For TaMoS4 (P-6m2), we seek the biaxial strain in the (0001) plane that yields a mean nearest-neighbour distance of 2.441 Å to within 0.001 Å, by means of PBE+D3(BJ) calculations in VASP. No settings other than 0, +1.2, +2.4 and +3.6 % were included in the calculations.

The search begins at 0 %, where the value is 2.433 Å. The result to date is too low. It is established that stretching a crystal usually moves its atoms apart, so the search continues with +2.4 %, for which a value of 2.451 Å is obtained. The last two runs, joined by a straight line, indicate a setting of about +1.1 %. The nearest available choice is +1.2 %, returning 2.441 Å. The target is reproduced within the tolerance, and the search terminates at this point.